**Finding the thickness of a film with (110) faces that gives TlBr (rock salt) a target electron affinity**

Calculations with PBEsol in SIESTA are used to find out at which thickness of a film with (110) faces the electron affinity of TlBr (rock salt) equals 2.52 eV, to within 0.04 eV. Runs are available only at the following settings: 4.6, 9.3, 13.9 and 18.6 Å.

The starting point is 4.6 Å, and the result there is 2.08 eV. With the first run at the edge of the available settings already too low, the search can only continue in one direction. It proceeds to 9.3 Å, where the result is 2.54 eV. This result is within the tolerance, so the search ends here.